Finding the biaxial strain in the (100) plane that gives SnO2 (rutile) a chosen volume per atom

For SnO2 (rutile), the volume per atom should reach 12.26 Å³, within 0.01 Å³. The biaxial strain in the (100) plane needed is found with LDA in SIESTA. Calculations are available only at 0, +1, +2 and +3 %.

The first result, at 0 %, is 12.19 Å³.

So far the result is too low, and stretching a crystal usually gives it more volume. The search therefore continues with +2 %, giving 12.31 Å³.

The last two runs, joined by a straight line, point to about +1.2 %. At +1 %, the nearest available setting, the value is 12.25 Å³.

The search therefore ends, since the result is within the tolerance.